### Finding the biaxial strain in the (001) plane that gives SrCu2O2 (I4_1/amd) a chosen static permittivity

Our question: at what biaxial strain in the (001) plane does the static permittivity of SrCu2O2 (I4_1/amd) reach 14.7, within 0.3? We answer it with PBE calculations in VASP. The available settings are -1.6, -0.8, 0, +0.8 and +1.6 %. No values in between can be computed here.

Our starting point is +1.6 %. There the value is 20.1.
We started at the extreme setting. The value was too high. So we can only move in one direction, and +0.8 % comes next. It gives 17.5.
A linear estimate gives about -0.06 %. We pick 0 %, the closest available setting. The run gives 15.8.
From a straight line through the last two results, we expect the target near -0.52 %. The nearest setting on offer is -0.8 %. There we get 14.7.
That is within the tolerance, so the search ends.